The thickness of a film with (001) faces is sought at which the minimum direct gap of TiO2 (I4_1/amd) reaches 1.798 eV, within 0.006 eV. This is answered by calculations with PBE in CP2K. The crystal structures were relaxed beforehand with PBEsol. This is a different method. Runs are possible only at 7.2, 9.6, 11.9 and 14.3 Å.

The starting point is 14.3 Å. There, 1.758 eV is found. Too low a value was returned by the first run. That run had been made at an extreme setting. For this reason the remaining candidates all lie on one side, and 9.6 Å is taken next. The result is 1.798 eV. The tolerance is met, so no further runs are needed.